Searching crystals of space group I-42m for a chosen density

Which of 12 crystals of space group I-42m had a density of 4.70 g/cm³, within 0.10 g/cm³? The density was calculated for one candidate at a time with PBE in the unnamed plane-wave code. The mean atomic mass was already known for every candidate, as the table below lists.

```
candidate	mean atomic mass (u)
Be3CdS4	33.5
Al3BP4	27.0
Rb2Tl4HgSn	163.5
Be3CdTe4	81.2
Ga3InAs4	78.0
BaAg2GeS4	69.2
Zn4Se3S	66.3
Be3CdSe4	56.9
RbAg2SnSe4	92.0
Zr2PdSi4Ge	59.2
In4Bi3P	139.6
Zn4SeS3	54.6
```

This rule held for crystals of space group I-42m in earlier results: those with a higher mean atomic mass mostly had a higher density. It shaped the order of the search. Ga3InAs4 was calculated first. Its density came to 5.16 g/cm³. Since the value was above the target, Zr2PdSi4Ge was tried next, with a lower mean atomic mass of 59.2 u. The result was 5.93 g/cm³. The value for Zr2PdSi4Ge ended up further from the target, so the mean atomic mass evidently did not settle everything. The search proceeded. Since the value was above the target, Be3CdS4 was tried next, with a lower mean atomic mass of 33.5 u. The result was 3.29 g/cm³. A straight line through the last two results put the target at a mean atomic mass of about 47.2 u. Of the remaining candidates, Zn4SeS3 came nearest, with 54.6 u, and it gave 4.32 g/cm³. Since the value was below the target, Be3CdSe4 was tried next, with a higher mean atomic mass of 56.9 u. The result was 4.73 g/cm³. With that result, the search had found its crystal after five runs.